I searched for the biaxial strain in the (001) plane at which the Debye temperature of BP (zinc blende) comes to 1090.15 K, with a tolerance of 3.00 K, running PBEsol in Quantum ESPRESSO. My runs are limited to -3, -1.5, 0, +1.5 and +3 %, with nothing in between.

At 0 % the first calculation gives 1065.01 K.

The value is below the target, and with a single point I can't tell the direction, so I tried -3 % next, which gives 1089.73 K.

That falls inside the tolerance, and the search took two runs in total.